At what biaxial strain in its plane is the maximum zone-centre phonon frequency without LO shift of Ga2SeS (single layer) equal to 321 cm⁻¹, within 1 cm⁻¹? PET-OMAD-S calculations in UPET give the answer. The search is limited to 0, +1.5, +3 and +4.5 %, as runs at other settings are not possible.

A run at 0 % yields 332 cm⁻¹.

Starting at the extreme setting left a value that is too high. Every remaining setting lies on one side. The next run uses +1.5 % and gives 323 cm⁻¹.

Right direction, too short a step. The next run goes on to +4.5 % and gives 306 cm⁻¹.

The target sits between the runs at +1.5 % and +4.5 %, so the next run is at +3 %, with 317 cm⁻¹.

No available setting reaches 321 cm⁻¹ within the tolerance. The results for +1.5 % and +3 %, which are neighbours, enclose it. Of these, +1.5 % is closer, giving 323 cm⁻¹. Drawing a straight line between them, the target is met near +2.0 %.

The table gives every run from this text in the order it was made.

| strain (%) | max. phonon at Γ, no LO shift (cm⁻¹) |
|---|---|
| 0 | 332 |
| 1.5 | 323 |
| 4.5 | 306 |
| 3 | 317 |